Which of the crystals that contain tungsten has the wanted formation energy

Which of 11 crystals that contain tungsten has a formation energy of −0.5620 eV/atom, within 0.0200 eV/atom? Candidates are calculated one at a time with PBE+D3(BJ) in VASP.

From earlier runs, the mean nearest-neighbour distance of each candidate is as follows.

```
candidate          mean nearest-neighbour distance (Å)
TaWMo2S8 (P-6m2)                                  2.42
NbVW2S8 (P3m1)                                    2.41
Ta2W2TeSe7 (P3m1)                                 2.58
Ta2W2SeS7 (P3m1)                                  2.45
V2W2TeSe7 (P3m1)                                  2.53
NbWMo2S8 (P3m1)                                   2.42
W4Se3S5 (P3m1)                                    2.45
W2TeSe3 (Pmm2)                                    2.57
WMo3Se2S6 (Pm)                                    2.42
Re2W2TeSe3S4 (Pm)                                 2.45
Nb2W2TeSe7 (P3m1)                                 2.58
```

Earlier results for crystals that contain tungsten show that those with a larger mean nearest-neighbour distance mostly have a higher formation energy. This guides the choice among the candidates. A first calculation on TaWMo2S8 returns −1.0198 eV/atom. Too low. Next is W2TeSe3, which has a larger mean nearest-neighbour distance (2.57 Å), giving −0.4177 eV/atom. The linear estimate from the last two results is a mean nearest-neighbour distance of about 2.53 Å. Of the crystals left, V2W2TeSe7, at 2.53 Å, is nearest, and it gives −0.5532 eV/atom. Found it. This crystal meets the tolerance after three runs.